The aim is to find the share of N replaced by C at which TaW2N3 (Amm2) has a volume per atom of 10.77 Å³ within 0.02 Å³, using rev-vdW-DF2 calculations in VASP. Runs are available only at 0, 16.7, 50, 83.3 and 100 %.

A first calculation at 16.7 % yields 10.46 Å³.

The value falls short of the target. With a single point the direction is unknown, so the next run is at 0 %, giving 10.42 Å³.

Since the value moved away from the target, 83.3 % on the other side comes next and yields 10.70 Å³.

The last step went the right way but not far enough, so the next run is at 100 %. It gives 10.78 Å³.

This is within the tolerance, and the search ends.